How we set the minimum direct gap of W3Se5S (single layer) by changing the biaxial strain in its plane

We wanted to find the biaxial strain in its plane at which W3Se5S (single layer) had a minimum direct gap of 1.497 eV, give or take 0.010 eV. For that we ran WC in FLEUR. Before any of this, the crystal structures had been relaxed with PBEsol. Only the settings 0, +0.5, +1 and +2 % are admissible for the calculations.

The first run, at 0 %, gave 1.737 eV. That first run, at the outermost setting, gave a value that was too high. Nothing lay past it, so we went the other way to +1 %, and the result was 1.610 eV. We drew a straight line through the last two points, which hit the target near +1.89 %. We ran at +2 %, the closest setting we had, and got 1.490 eV. This result was close enough to the target of 1.497 eV, and the search ended after three runs.